Target: a density of 4.628 g/cm³ for Ga3P2N (I-4m2), tolerance 0.005 g/cm³. Variable: biaxial strain in the (001) plane. Calculations: PBEsol in Quantum ESPRESSO. The accessible settings are limited to -0.75, 0, +0.75 and +1.5 %.

Run 1 at 0 %: 4.699 g/cm³.
Stretching a crystal usually lowers its density. With the value too high, this points to +0.75 % as the next setting. Result: 4.661 g/cm³.
A straight line through the last two runs reaches the target at about +1.40 %. The nearest available setting is +1.5 %, which gives 4.629 g/cm³.
This is within tolerance of the target, and the search ends.